This record addresses the following question: at which biaxial strain in the (0001) plane does the minimum direct gap of SiO2 (P3_221) reach 6.455 eV, within 0.006 eV? The answer is determined by calculations with PW91 in GPAW. Prior to these calculations, all structures had been relaxed using LDA. Results exist for the settings -1.6, -0.8, 0, +0.8 and +1.6 % only. Intermediate settings were not computed.

Starting at -0.8 %, the value obtained is 6.521 eV. This is above the target. Since one run does not show which direction to take, a second run is made at 0 %, giving 6.497 eV.

On a straight line through the last two results, the target lies at approximately +1.40 %. At +1.6 %, the closest available setting, the value is 6.419 eV. A straight line through the last two runs reaches the target at about +0.86 %. The nearest available setting is +0.8 %, which gives 6.454 eV. As the result falls within the tolerance, the search is complete.